# Finding the pressure at which TiTa2Nb2Ru5 (P4/mmm) reached a chosen mean nearest-neighbour distance

The task was to find the pressure that brought the mean nearest-neighbour distance of TiTa2Nb2Ru5 (P4/mmm) to 2.696 Å, within 0.001 Å. Each run was a PBE calculation done in VASP 6.6.1. We restricted ourselves to 0, 2.5, 5 and 7.5 GPa, because no calculations could be carried out at any other setting.

The first run, at 0 GPa, gave 2.703 Å. We were too high at this stage. Since pressure usually brings the atoms closer together, we moved to 5 GPa, on the side that should correct this. That run gave 2.687 Å. A linear estimate from the last two runs put the target near 2.2 GPa. We used 2.5 GPa, the closest setting we could take, and obtained 2.695 Å. This was within the tolerance, so the search stopped here.